The target is a minimum direct gap of 1.36 eV, within 0.07 eV, and the candidates are 12 crystals that contain nitrogen. Calculations with PBE in Quantum ESPRESSO 7.5 are run for one candidate after another. Before the search begins, the mean nearest-neighbour distance of each candidate is taken from earlier calculations and listed in the table that follows.

```
candidate         mean nearest-neighbour distance (Å)
Al4GaN5 (R3m)                                   1.910
YSc2Al2N5 (C2/m)                                2.142
ScAl2N3 (P3m1)                                  1.936
NaNbN2 (R-3m)                                   2.217
TaNbN2 (Imm2)                                   2.233
Y4GaN5 (R-3m)                                   2.383
GaAlN2 (P-4m2)                                  1.924
Sc6InN7 (R-3m)                                  2.262
ScInN2 (Cm)                                     2.125
Zr2SiN4 (Cc)                                    1.889
Ti3Si3N8 (R-3m)                                 1.918
Al2Ga3N5 (I-4m2)                                1.938
```

Among crystals that contain nitrogen, a larger mean nearest-neighbour distance has mostly gone with a smaller minimum direct gap in earlier results. This trend guides the choice of candidates. The first calculation is for Sc6InN7. Its minimum direct gap comes out as 1.19 eV. The last result falls short of the target, so NaNbN2 is calculated next, with a smaller mean nearest-neighbour distance of 2.217 Å. It gives 1.31 eV. With this result inside the tolerance, the crystal is identified, and the workflow stops after two runs.